Using PBEsol in VASP, we calculate the formation energy of 9 crystals of space group P4/mmm one after another until one reaches −1.28 eV/atom within 0.05 eV/atom.

Earlier calculations report the mean nearest-neighbour distance of all candidates, and the table below summarises these values.

| candidate | mean nearest-neighbour distance (Å) |
|---|---|
| Ga2TeS | 2.765 |
| In2Ir | 2.785 |
| Ag4Cl3F | 2.492 |
| Cd3SnS4 | 2.688 |
| BaCoCO2 | 2.096 |
| NaAgCl2 | 2.745 |
| CaMgF4 | 2.213 |
| Ti3Cu2W | 2.651 |
| Al2PBr | 2.846 |

We rely on earlier results for crystals of space group P4/mmm, in which a larger mean nearest-neighbour distance mostly accompanies a higher formation energy, to select among the candidates.

1. The search begins with In2Ir, which yields −0.11 eV/atom.
2. The value exceeds the target, and we choose Ag4Cl3F, whose mean nearest-neighbour distance is smaller at 2.492 Å. It gives −0.53 eV/atom.
3. This is too high, so we turn to a crystal with a smaller mean nearest-neighbour distance: CaMgF4, with 2.213 Å, gives −3.66 eV/atom.

Search terminated without result. From the results so far and the search rule, the sought crystal should have a mean nearest-neighbour distance between 2.213 Å and 2.492 Å. None of the untried candidates falls in this interval. Closest value obtained: −0.53 eV/atom, for Ag4Cl3F.